Exercise: at which strain along [100] under uniaxial stress does the volume per atom of Ta3WC4 (C2/c) reach 10.95 Å³, within 0.01 Å³? We answer this with calculations using PET-MAD-S 1.6 in UPET 0.3.1. Only the following settings can be computed: -0.8, 0, +0.8 and +1.6 %.

The first run is at 0 %. It gives 10.89 Å³. The value so far is too low. We know that stretching a crystal usually gives it more volume. So the next setting is +0.8 %, on the side this points to. It gives 10.94 Å³. This meets the target of 10.95 Å³ within the tolerance. The search took two runs.